### A target electron affinity among films with (001) faces

Which of 10 films with (001) faces has an electron affinity of 3.7 eV, within 0.1 eV? We calculate the electron affinity for one candidate at a time, with LDA in SIESTA 5.4.2. All structures are first relaxed with PBEsol. Only then do we compute the values. The table below shows the band gap for each candidate, taken from earlier calculations.

```
candidate     crystal structure              film  band gap (eV)
Ba2PbO4(001)             I4/mmm            13.3 Å            1.6
SiGe(001)                  Pmma  11.1 Å, H-capped            1.1
ZrTiO4(001)                C2/m            14.4 Å            2.5
WPbS4(001)               I4_1/a             7.8 Å            0.8
HfGeO4(001)              I4_1/a             5.2 Å            3.3
ZnWO4(001)                 P2/c             7.4 Å            2.0
MgSiO3(001)                C2/m             5.5 Å            2.8
SnO2(001)                  Pbcn            10.5 Å            0.5
AlPO4(001)                 P2_1             4.5 Å            5.7
KF(001)               rock salt            21.2 Å            5.8
```

For films with (001) faces, earlier results link the two properties: when the band gap is larger, the electron affinity is mostly smaller. We choose candidates with this in mind.

The search begins with KF(001), at an electron affinity of 0.4 eV. The result lies below the target. The next candidate needs a smaller band gap. We take ZrTiO4(001) (2.5 eV) and get 3.7 eV. This is the crystal we are looking for, so the search ends.